Target change in volume per atom within a group of point defects in crystals that contain sulfur

Question: which of 13 point defects in crystals that contain sulfur has a change in volume per atom of −1.051 %, within 0.090 %? The change in volume per atom is calculated with r2SCAN+D3(BJ) in the unnamed plane-wave code, one candidate at a time.

The distance to the site's neighbours of each candidate is known from earlier calculations. The table lists them.

```json
[
  {"candidate": "InSbS", "crystal structure": "C2/m", "defect": "O-doped, cell of 36 atoms", "mean distance to neighbours (Å)": 2.133},
  {"candidate": "Sb2S3", "crystal structure": "Pnma", "defect": "Si-doped, cell of 40 atoms", "mean distance to neighbours (Å)": 2.158},
  {"candidate": "WMoSe2S2", "crystal structure": "P3m1", "defect": "Br-doped, cell of 36 atoms", "mean distance to neighbours (Å)": 2.639},
  {"candidate": "HfS3", "crystal structure": "P2_1/m", "defect": "I-doped, cell of 32 atoms", "mean distance to neighbours (Å)": 2.893},
  {"candidate": "WS2", "crystal structure": "P6_3/mmc", "defect": "Ba-doped, cell of 24 atoms", "mean distance to neighbours (Å)": 2.728},
  {"candidate": "AlS", "crystal structure": "P6_3mc", "defect": "I-doped, cell of 48 atoms", "mean distance to neighbours (Å)": 2.765},
  {"candidate": "As2S3", "crystal structure": "P2_1/c", "defect": "Cd-doped, cell of 40 atoms", "mean distance to neighbours (Å)": 2.553},
  {"candidate": "NbMoS4", "crystal structure": "Cm", "defect": "16.7% Ta", "mean distance to neighbours (Å)": 2.443},
  {"candidate": "MoSeS", "crystal structure": "P-6m2", "defect": "V-doped, cell of 24 atoms", "mean distance to neighbours (Å)": 2.364},
  {"candidate": "TiS2", "crystal structure": "CdI2 type", "defect": "Nb-doped, cell of 27 atoms", "mean distance to neighbours (Å)": 2.450},
  {"candidate": "GaS", "crystal structure": "R-3m", "defect": "Ge-doped, cell of 28 atoms", "mean distance to neighbours (Å)": 2.467},
  {"candidate": "Pt2Sn3S10", "crystal structure": "C2/m", "defect": "Br-doped, cell of 45 atoms", "mean distance to neighbours (Å)": 2.840},
  {"candidate": "NbWMo2S8", "crystal structure": "Pm", "defect": "As-doped, cell of 36 atoms", "mean distance to neighbours (Å)": 2.530}
]
```

Among point defects in crystals that contain sulfur, those with a larger distance to the site's neighbours mostly have a larger change in volume per atom. The search uses this. Nb-doped TiS2 is calculated first. It gives 0.048 %. Too high. Next is a crystal with a smaller distance to the site's neighbours, V-doped MoSeS at 2.364 Å. Result: −1.067 %. This crystal meets the target. Done.